**Tuning the mean nearest-neighbour distance of Ga5As2P3 (R3m) by biaxial strain in the (0001) plane**

Target: a mean nearest-neighbour distance of 2.3995 Å for Ga5As2P3 (R3m), within 0.0010 Å. Variable: biaxial strain in the (0001) plane. Method: PBE in Quantum ESPRESSO. Only the following settings are available: -2.25, -1.5, -0.75 and 0 %.

Start at -2.25 %. Result: 2.3870 Å.

Because stretching a crystal usually moves its atoms apart and the current value is too low, the next setting to try is -0.75 %. This yields 2.4019 Å.

The results at -2.25 % and -0.75 % bracket the target. So -1.5 % is next. Result: 2.3966 Å.

No setting meets the tolerance. -1.5 % and -0.75 % are neighbouring settings. The target 2.3995 Å lies between their results, but neither result is close enough. The closer one is -0.75 %, with 2.4019 Å. A straight line between the two results reaches the target at about -1.09 %.

Below is every run from the text above, in the order of calculation.

<table>
<tr><th>strain (%)</th><th>mean nearest-neighbour distance (Å)</th></tr>
<tr><td>-2.25</td><td>2.3870</td></tr>
<tr><td>-0.75</td><td>2.4019</td></tr>
<tr><td>-1.5</td><td>2.3966</td></tr>
</table>